# Search for the biaxial strain in the (100) plane that gives Rb2S3 (Cmc2_1) a target strain normal to the plane

At which biaxial strain in the (100) plane does Rb2S3 (Cmc2_1) have a strain normal to the plane of -0.617 %? A deviation of up to 0.070 % is accepted. The search uses PBE calculations run in CP2K 2026.2. Only the settings -1, -0.5, +0.5 and +1 % are available for runs.

A first run at -0.5 % gives 0.347 %. The current value is too high. It is known that a crystal that is stretched in a plane usually gets thinner across it. The next setting is chosen on that basis. The run uses +0.5 %. It gives -0.328 %.

A straight line through the last two runs reaches the target at about +0.93 %. The nearest available setting is +1 %. It gives -0.656 %. The target of -0.617 % is met within the tolerance. The search stops here.

Below, the runs are listed in the order in which they were carried out.

```
strain (%)  normal strain (%)
-0.5                    0.347
0.5                    -0.328
1                      -0.656
```